Using GPAW 26.7.0 with PBEsol, we search for the biaxial strain in the (111) plane that brings the minimum optical phonon frequency of GaAs (zinc blende) to 247.57 cm⁻¹ within 1.00 cm⁻¹. Calculations are available only at -3, -1.5, +1.5 and +3 %.

The run at +1.5 % returns 257.84 cm⁻¹. Since the result is too high and a single run fixes no direction, -3 % is tried next and gives 276.67 cm⁻¹. From a straight line through the last two points, the target lies near +4.0 %. The run at +3 %, closest to it, yields 247.34 cm⁻¹. The result lies within tolerance, so the search stops after three runs.